## Density of Ga2O3 (R-3c) as a function of share of Ga replaced by Al

Goal: find the share of Ga replaced by Al at which the density of Ga2O3 (R-3c) reaches 5.3 g/cm³, within 0.1 g/cm³. Calculations with PBE in VASP 6.6.1 are used to answer this. Available settings for the runs: 0, 25, 50, 75 and 100 %, and no others.

Starting point 50 % yields 5.1 g/cm³. This falls short of the target, but a single result does not fix the direction, so the second calculation is placed at 75 %. It comes out at 4.5 g/cm³. Wrong direction. Switching to the other side, 25 % gives 5.7 g/cm³. Outcome: nothing within tolerance. Results for the neighbouring settings 25 % and 50 % lie on either side of 5.3 g/cm³. 50 % comes closest with 5.1 g/cm³, and a straight line between the two reaches the target at about 42 %.